The search concerns Zn3HgS4 (P3m1): which biaxial strain in the (10-10) plane gives a strain normal to the plane of 2.1 %, within 0.2 %? It is carried out with PBEsol in VASP. Runs can be performed at the following settings only: -2, -1, +1 and +2 %.

At -1 %, the first result is 1.0 %.

So far the result is too low. It is known that a crystal that is stretched in a plane usually gets thinner across it. The next setting was therefore -2 %, which gave 2.0 %. The target is reached within the tolerance, and the search is stopped.